Dependence of the minimum direct gap of Sb2Te2Se (R3m) on biaxial strain in the (0001) plane

At which biaxial strain in the (0001) plane does Sb2Te2Se (R3m) attain a minimum direct gap of 0.26 eV, to within 0.01 eV? This was determined from PBE+D3(BJ) calculations performed with VASP. Calculations are available only at the following settings: -1.6, -0.8, 0 and +0.8 %.

The search started at 0 % with a result of 0.20 eV. As the result lies below the target and a single run does not indicate which way to proceed, we tried +0.8 %, which gives 0.16 eV. Since the last step increased the deviation, we turned to the other side, at -1.6 %, which gives 0.27 eV. With the target of 0.26 eV reproduced within the tolerance, the search is complete.